To identify which of 13 crystals of space group Imm2 has a density of 9.550 g/cm³ within 0.200 g/cm³, we compute the density of individual candidates sequentially with MACE-MPA-0 in MACE.

The mean atomic mass of each candidate, already known, is listed below.

| candidate | mean atomic mass (u) |
|---|---|
| AlIn2AsN2 | 59.93 |
| In2WB2 | 87.02 |
| V4GeSnC4 | 44.32 |
| SrAl2SnO6 | 35.63 |
| LuAlGaN3 | 52.28 |
| Cu2SiTe3 | 89.66 |
| TiSi2GeO8 | 25.39 |
| AlGa4Sb3As2 | 82.10 |
| Ta4GeSnC4 | 96.32 |
| HfSi4C5 | 35.09 |
| Al5P3N2 | 25.58 |
| AlGa2N3 | 34.74 |
| YTaW2Mo2 | 138.24 |

For crystals of space group Imm2, prior data suggest that the mean atomic mass and the density rise together: a higher mean atomic mass mostly coincides with a higher density. This relation is used to guide the search. The search starts with AlGa2N3, which gives 5.093 g/cm³. The value lies below the target. The next candidate, In2WB2, has a higher mean atomic mass of 87.02 u and gives 9.534 g/cm³. This identifies the crystal sought, and no further candidates need to be examined.